### Biaxial strain in the (001) plane needed for a chosen band gap in MgCd2Se2S (Imm2)

At which biaxial strain in the (001) plane does the band gap of MgCd2Se2S (Imm2) reach 1.04 eV, within 0.01 eV? Calculations with LDA in CP2K 2026.2 are used to find out. For this, the options are -3.6, -2.4, -1.2 and 0 %, with nothing outside that list.

We start at 0 %, which gives 1.06 eV. Run one used an extreme setting, and its value was too high. That leaves settings on one side only, and -1.2 % comes next, giving 1.04 eV. That falls within tolerance, which finishes the search in two runs.